The target is a volume per atom of 14.059 Å³ for SiO2 (P6_222), with a tolerance of 0.010 Å³. The setting varied is the strain along [1-100] under uniaxial stress. Each run uses PBEsol in VASP. The set of possible settings was limited to 0, +1.5, +3 and +4.5 %.

A first calculation at 0 % returns 13.856 Å³. The result so far is too low. It is known that stretching a crystal usually gives it more volume. The next run therefore uses +1.5 %. It gives 13.926 Å³. The last two runs suggest, on a straight line, a setting of about +4.3 %. The closest available choice is +4.5 %, which gives 14.053 Å³. The result falls within the tolerance. In total, the search took three runs.